The aim is to establish, by PET-OMAD-S calculations in UPET, the biaxial strain in the (010) plane at which the mean nearest-neighbour distance of Al8AsP7 (Cm) equals 2.3394 Å to within 0.0020 Å. For this study, calculations are possible at -1, 0, +1 and +2 % and at no other setting.

The initial run was made at 0 % and gave 2.3197 Å. Because stretching a crystal usually moves its atoms apart, a value that is too low points towards +2 %. That setting is run next and yields 2.3390 Å. That is close enough to the target, and the search stops at this point.